Which of 13 crystals that contain oxygen has a maximum zone-centre phonon frequency without LO shift of 841.7 cm⁻¹, within 10.0 cm⁻¹? Candidates are calculated one at a time with SevenNet-l3i5 in SevenNet.

The mean nearest-neighbour distance of each candidate is known from earlier calculations. The values are listed below.

```
candidate           mean nearest-neighbour distance (Å)
SrZrAl2O6 (R32)                                  1.9735
TiTaGe2O6 (Fm-3m)                                2.1327
KNaNbBiO6 (Pmmm)                                 2.1958
TiAl2PbO6 (P4/mmm)                               1.9765
HfSiSnO6 (P2)                                    1.7699
TiIrO4 (Cmmm)                                    1.9833
ZrHfCd2O6 (P4/mmm)                               2.2242
HfZn2GeO6 (R3)                                   1.9606
In2Pb2O5 (Ima2)                                  2.1904
Sr2SnPbO6 (P4/mmm)                               2.2444
Sr2ReGeO6 (P-3m1)                                2.1204
ZrHfGe2O8 (C222)                                 1.9540
MgNb2SnO8 (Amm2)                                 1.9373
```

Earlier results are available for crystals that contain oxygen. They show that the maximum zone-centre phonon frequency without LO shift mostly falls as the mean nearest-neighbour distance rises, so a larger mean nearest-neighbour distance points to a lower maximum zone-centre phonon frequency without LO shift. This guides the selection. For ZrHfGe2O8, the first candidate, the maximum zone-centre phonon frequency without LO shift is 826.5 cm⁻¹. The result is below the target. A smaller mean nearest-neighbour distance is chosen next: MgNb2SnO8, with 1.9373 Å, which gives 839.9 cm⁻¹. This crystal is the one that was sought. Its value matches the target of 841.7 cm⁻¹ within the tolerance.